For GaP (zinc blende), the biaxial strain in the (001) plane was sought at which the calculated longitudinal speed of sound equals 6.17 km/s within 0.01 km/s. All runs used PBEsol in Quantum ESPRESSO 7.5. Runs are restricted to -1.6, -0.8, 0, +0.8 and +1.6 %.

The first run, at 0 %, gives 6.13 km/s. With the result too low and no direction yet known, a second calculation at -1.6 % gives 6.21 km/s. A linear estimate from the last two points puts the target near -0.80 %, so the next run is at -0.8 %, the closest available setting. It yields 6.17 km/s. With this value inside the tolerance, the search is complete.